# Search over the pressure for a target lattice parameter c in Ta3Nb4N7 (C2/m)

The target is a lattice parameter c of 7.637 Å ± 0.002 Å for Ta3Nb4N7 (C2/m). The pressure is varied and each setting is evaluated with LDA in SIESTA. Calculations are available only at the following settings: 0, 1.5, 3 and 6 GPa.

The first setting, 0 GPa, yields 7.647 Å. The current value is too high. Since pressure usually shortens the lattice parameters, the next run uses 3 GPa and gives 7.625 Å. A straight line through the last two runs reaches the target at about 1.4 GPa. The nearest available setting, 1.5 GPa, gives 7.636 Å. With this result inside the tolerance, the search concludes after three runs.

The table below lists every run in the sequence in which it was carried out.

```json
[
  {"pressure (GPa)": 0, "c (Å)": 7.647},
  {"pressure (GPa)": 3, "c (Å)": 7.625},
  {"pressure (GPa)": 1.5, "c (Å)": 7.636}
]
```